Locating the share of Se replaced by S at which InSe (R3m) reached the desired band gap

Calculations with PBE0 in the unnamed plane-wave code were made to find at which share of Se replaced by S the band gap of InSe (R3m) would come to 1.68 eV, with a tolerance of 0.03 eV. Before these calculations, the structures had been relaxed with a different method, PBE+D3(BJ). No settings other than 0, 25, 50, 75 and 100 % could be used for the runs.

At 0 %, the first calculation yielded 1.51 eV.
The opening run sat at the limit of the available settings and fell short of the target. With every remaining setting lying on one side, 25 % followed and gave 1.62 eV.
A linear estimate from the last two runs placed the target near 39 %. The run was made at the nearest available setting, 50 %, and gave 1.77 eV.
No setting met the tolerance. The target of 1.68 eV fell between the results for the adjacent settings 25 % and 50 %, of which 25 % came closer with 1.62 eV. Linear interpolation placed the target at about 35 %.